Our target is a density of states near the Fermi level of 0.477 states/eV per atom, with a tolerance of 0.020 states/eV per atom. The candidates are 10 crystals that contain tellurium. We compute their densities of states near the Fermi level one by one with vdW-DF-cx in SIESTA. The crystal structures were relaxed beforehand with rev-vdW-DF2. We already have the mean atomic mass for each crystal. It is shown in the table.

```
candidate,mean atomic mass (u)
NbWTe4 (P-6m2),131.2
CrPtTeS (R3m),101.7
ReWTe4 (P-6m2),146.7
NiPtTeS (R3m),103.4
ZrWTe3Se (P3m1),122.8
WSnTe4 (P3m1),135.5
TiMoTe3Se (P3m1),100.9
VWTe3Se (P3m1),116.1
VMoTe2Se2 (P3m1),93.3
TiReTe4 (P-6m2),124.1
```

Among crystals that contain tellurium, a higher mean atomic mass mostly goes with a higher density of states near the Fermi level. This is known from earlier results. It helps us choose the next candidate. We start with NiPtTeS. The calculation gives 0.688 states/eV per atom. We are above the target. We therefore move to a lower mean atomic mass. The candidate VMoTe2Se2 has 93.3 u and gives 0.256 states/eV per atom. We draw a straight line through the last two results. It reaches the target near a mean atomic mass of 98.5 u. The closest candidate left is TiMoTe3Se (100.9 u), which gives 0.342 states/eV per atom. This is too low. So we choose a crystal with a higher mean atomic mass: CrPtTeS, with 101.7 u. It gives 0.476 states/eV per atom. The value 0.476 states/eV per atom for CrPtTeS lies within the tolerance. So CrPtTeS is the answer, found after four runs.